Matching a required electron affinity within films with (11-20) faces

The aim is to find which of 11 films with (11-20) faces has an electron affinity of 3.31 eV, to within 0.06 eV. The electron affinity is calculated for one candidate at a time with LDA in VASP. Structural relaxation was carried out separately, with PBEsol, before these values were calculated. The candidates and their band gap, taken from earlier calculations, are shown below.

\begin{tabular}{lrrr}
\hline
candidate & crystal structure & film & band gap (eV) \\
\hline
SiGe(11-20) & wurtzite & 7.8 Å, H-capped & 1.6 \\
AlBSbAs(11-20) & P3m1 & 3.8 Å & 0.7 \\
AsP(11-20) & R3m & 5.4 Å & 0.3 \\
NaScO2(11-20) & R-3m & 9.4 Å & 3.1 \\
AlP(11-20) & wurtzite & 5.8 Å & 1.2 \\
AlInSbAs(11-20) & R3m & 4.3 Å & 1.5 \\
GaSb(11-20) & wurtzite & 8.6 Å & 0.8 \\
SiSnC2(11-20) & R3m & 6.6 Å & 0.4 \\
AgInTe2(11-20) & P3m1 & 4.6 Å & 1.6 \\
ZrSiC2(11-20) & R3m & 8.2 Å & 0.7 \\
GeSe(11-20) & R3m & 21.5 Å & 0.4 \\
\hline
\end{tabular}

The choice is guided by earlier results for films with (11-20) faces: in these, the electron affinity is mostly smaller where the band gap is larger.

The first candidate is GaSb(11-20), with an electron affinity of 4.12 eV.

As the result is too high, the search moves to a larger band gap, choosing AlInSbAs(11-20) (1.5 eV). This gives 3.92 eV.

The result exceeds the target, so a crystal with a larger band gap is needed. SiGe(11-20), with 1.6 eV, gives 3.34 eV.

This is the crystal being sought, so the search ends here.